Among 10 crystals of space group P-43m I want to find one with a mean nearest-neighbour distance of 2.4225 Å, within 0.0300 Å. The mean nearest-neighbour distance is computed with r2SCAN+D4 in VASP 6.6.1 for one candidate after another. I already know the mean atomic mass of all candidates. Here it is:

```json
[
  {"candidate": "MgHg3Te4", "mean atomic mass (u)": 142.06},
  {"candidate": "AlIn3N4", "mean atomic mass (u)": 53.43},
  {"candidate": "Ga4P3N", "mean atomic mass (u)": 48.23},
  {"candidate": "Cd4Se3S", "mean atomic mass (u)": 89.83},
  {"candidate": "MgZn7Si4", "mean atomic mass (u)": 49.53},
  {"candidate": "Mg3HgTe4", "mean atomic mass (u)": 97.99},
  {"candidate": "Ga4PN3", "mean atomic mass (u)": 43.99},
  {"candidate": "Al3InN4", "mean atomic mass (u)": 31.47},
  {"candidate": "Hg4Se3S", "mean atomic mass (u)": 133.92},
  {"candidate": "Ga4Sb3P", "mean atomic mass (u)": 84.39}
]
```

Within crystals of space group P-43m, earlier results point to a trend: the mean atomic mass and the mean nearest-neighbour distance mostly increase together. I choose the next candidate with this in mind. The first candidate is Mg3HgTe4. It gives 2.7909 Å. Since the value lies above the target, I choose a crystal with a lower mean atomic mass. This is AlIn3N4 (53.43 u), which gives 2.0024 Å. From a linear estimate based on the last two results, the target should lie near a mean atomic mass of 77.17 u. The closest remaining candidate is Ga4Sb3P (84.39 u). It gives 2.4981 Å. So the search finds nothing. My results, read together with the rule behind the search, put the wanted mean atomic mass between 53.43 u and 84.39 u, yet I have no untried candidate in that range. For reference, the closest value was the one for Ga4Sb3P, 2.4981 Å.